# On the thickness of a film with (110) faces needed for a given band gap in CdS (zinc blende)

At which thickness of a film with (110) faces does the band gap of CdS (zinc blende) reach 1.409 eV, within 0.010 eV? Calculations with LDA in GPAW answer this. The crystal structures had been relaxed with PBEsol before these calculations. Runs could be performed at 6.2, 8.3, 10.3 and 12.4 Å and at no other settings.

Starting at 6.2 Å, the value obtained is 1.609 eV. With the first run placed at the extreme end of the range and its result too high, the search could only move in one direction. 8.3 Å was therefore tried next, giving 1.527 eV. The direction was right, the distance not. At 10.3 Å, further along, the value is 1.409 eV. Since this is within the tolerance of the target value, the search was complete after three runs.